### Finding a crystal with a set ionisation energy among films that contain selenium

My aim is a crystal among 14 films that contain selenium with an ionisation energy of 5.677 eV, give or take 0.080 eV. I run PW91 calculations in GPAW for one candidate after another. For the structures I used geometries previously relaxed with PBEsol.

Before choosing, I collected the band gap of each candidate from earlier calculations, as shown in the following table.

```json
[
  {"candidate": "PbSe(001)", "crystal structure": "rock salt", "film": "9.2 Å", "band gap (eV)": 0.69},
  {"candidate": "ZnCdSe2(11-20)", "crystal structure": "P3m1", "film": "8.3 Å", "band gap (eV)": 1.79},
  {"candidate": "Zn2SeS(11-20)", "crystal structure": "R3m", "film": "7.8 Å", "band gap (eV)": 2.21},
  {"candidate": "Te3Se2O10(001)", "crystal structure": "–", "film": "9 Å, Se at the surface", "band gap (eV)": 2.38},
  {"candidate": "Bi2SeO2(101)", "crystal structure": "I4/mmm", "film": "7.4 Å", "band gap (eV)": 1.70},
  {"candidate": "Be3Te2Se(110)", "crystal structure": "–", "film": "12 Å, Se at the surface", "band gap (eV)": 1.67},
  {"candidate": "Ti4SeO7(100)", "crystal structure": "–", "film": "12 Å, Se at the surface", "band gap (eV)": 1.05},
  {"candidate": "Ti2SeO3(001)", "crystal structure": "–", "film": "9 Å, Se at the surface", "band gap (eV)": 1.66},
  {"candidate": "ZnCdHgSe3(11-20)", "crystal structure": "P3m1", "film": "10.5 Å", "band gap (eV)": 1.02},
  {"candidate": "Zn6Te5Se(100)", "crystal structure": "C2", "film": "12.7 Å", "band gap (eV)": 1.68},
  {"candidate": "Pb2SeS(110)", "crystal structure": "P4/mmm", "film": "12.0 Å", "band gap (eV)": 0.94},
  {"candidate": "Zn2TeSe(11-20)", "crystal structure": "R3m", "film": "8.3 Å", "band gap (eV)": 1.77},
  {"candidate": "Sc2GeTe3Se(100)", "crystal structure": "Imm2", "film": "5.7 Å", "band gap (eV)": 0.73},
  {"candidate": "SnPb2TeSe2(010)", "crystal structure": "Immm", "film": "13.1 Å", "band gap (eV)": 0.44}
]
```

To choose the next candidate, I relied on earlier results for films that contain selenium: in these, a larger band gap mostly comes with a higher ionisation energy. First I calculated Be3Te2Se(110), and the ionisation energy is 5.246 eV. Since the result is too low, I moved to ZnCdSe2(11-20), whose band gap is larger at 1.79 eV. The result is 5.862 eV. A straight line through the last two results puts the target at a band gap of about 1.75 eV. Of the remaining candidates, Zn2TeSe(11-20) comes nearest (1.77 eV), and it gives 5.435 eV. The search ends here without a match. Going by my results and the rule that guided the search, the wanted crystal should have a band gap from 1.77 eV to 1.79 eV. None of the untried candidates lies in that interval. The nearest I came was 5.862 eV, for ZnCdSe2(11-20).